# Finding the pressure that gives Ti2SnPbO6 (P4/mmm) a wanted lattice parameter a

For Ti2SnPbO6 (P4/mmm), we look for the pressure that brings the lattice parameter a to 3.9285 Å, within 0.0020 Å. Each setting is calculated with MACE-MPA-0, using MACE. Possible runs are restricted to the settings 0, 1.5, 3 and 4.5 GPa.

The first run, at 0 GPa, gives 3.9603 Å. The value so far is too high. Since pressure usually shortens the lattice parameters, the next setting should lie on the side that corrects this, so the next run uses 1.5 GPa. It gives 3.9496 Å. Drawing a straight line through the last two points puts the target near 4.5 GPa. We run at 4.5 GPa, the closest setting, and get 3.9297 Å. This is within the tolerance, so the search stops here.